Finding the biaxial strain in the (0001) plane that gives MgZnSn2O6 (R3) the right strain normal to the plane

To settle which biaxial strain in the (0001) plane yields a strain normal to the plane of -1.7 % for MgZnSn2O6 (R3), within 0.2 %, a series of PBE+D3(BJ) calculations was run in CP2K 2026.2. Because runs can only be performed at -2.4, -1.2, +1.2 and +2.4 %, the question comes down to choosing among these settings.

The first run, at +1.2 %, gives -0.9 %. So far the result is too high. Physics offers a guide here: a crystal that is stretched in a plane usually gets thinner across it. Following that hint, the next run uses +2.4 % and yields -1.7 %. This result is close enough to the target of -1.7 %, and the search stops.